Locating the biaxial strain in the (001) plane at which HfTiO4 (Pc) reaches a target band gap

HfTiO4 (Pc): the biaxial strain in the (001) plane is sought at which the band gap equals 2.817 eV within 0.004 eV. Runs use PBE in ABINIT. The available settings are limited to -1, -0.5, 0 and +0.5 %.

The search begins at 0 %, with a result of 2.846 eV.

Above target, direction not yet known. A second run at +0.5 % yields 2.818 eV. The target is 2.817 eV, and this result is within tolerance. The search ends after two runs.